We seek, among 13 crystals that contain boron, a crystal with a formation energy of −0.76 eV/atom. A deviation of 0.07 eV/atom is accepted. Each candidate is calculated separately with r2SCAN+rVV10, using the unnamed code. Earlier calculations give the mean nearest-neighbour distance for every candidate. The following table lists them.

```
candidate  structure  mean nearest-neighbour distance (Å)
B2PN           P-6m2                                 1.68
AlInBN3         P3m1                                 1.75
AlGaBN3         P3m1                                 1.73
BP              Fmm2                                 1.85
InB2Sb3         Fmm2                                 2.24
Ga2B4AsN5         Cm                                 1.56
B3P2N           Cmcm                                 1.59
GaBSb2         P-6m2                                 2.37
BN             P-6m2                                 1.44
GaB2N3          Fmm2                                 1.52
B2SbN          P-6m2                                 1.92
AlB2N3           R32                                 1.53
AlB3N4          Imm2                                 1.50
```

Earlier results for crystals that contain boron show a pattern. Those with a larger mean nearest-neighbour distance mostly have a higher formation energy. This guides the choice of candidates.

The starting candidate is BP. The value obtained is −0.06 eV/atom. This is too high. The next candidate should have a smaller mean nearest-neighbour distance. We take B3P2N, with a mean nearest-neighbour distance of 1.59 Å. It gives −0.35 eV/atom. The result lies above the target. We therefore turn to a crystal with a smaller mean nearest-neighbour distance: BN, at 1.44 Å. Its value is −1.41 eV/atom. The last two results define a straight line. It reaches the target at a mean nearest-neighbour distance of about 1.53 Å. Among those left, AlB2N3 is closest, at 1.53 Å, and gives −0.93 eV/atom. On a linear estimate, the target corresponds to a mean nearest-neighbour distance of about 1.56 Å. The nearest remaining candidate is Ga2B4AsN5, with a mean nearest-neighbour distance of 1.56 Å. It yields −0.66 eV/atom. This search closes without a result after five runs. Its guiding rule and the values found so far point to a mean nearest-neighbour distance above 1.53 Å and below 1.56 Å. No candidate left untried lies in that window. The best approach was −0.66 eV/atom, for Ga2B4AsN5.